# Finding the shear strain between [001] and [110] at which GeO2 (rutile) reached the mean nearest-neighbour distance we wanted

We wanted to find the shear strain between [001] and [110] at which GeO2 (rutile) had a mean nearest-neighbour distance of 1.878 Å, give or take 0.001 Å. For that we ran PET-OMat-S+D3(BJ) in UPET 0.3.1. Only the settings 0, +2.25, +4.5 and +6.75 % are admissible for the calculations.

We started at 0 % and got 1.893 Å.

That first run, at the outermost setting, gave a value that was too high. Nothing lay past it, so we went the other way to +4.5 %, and the result was 1.878 Å. So we had hit the target within the tolerance and stopped.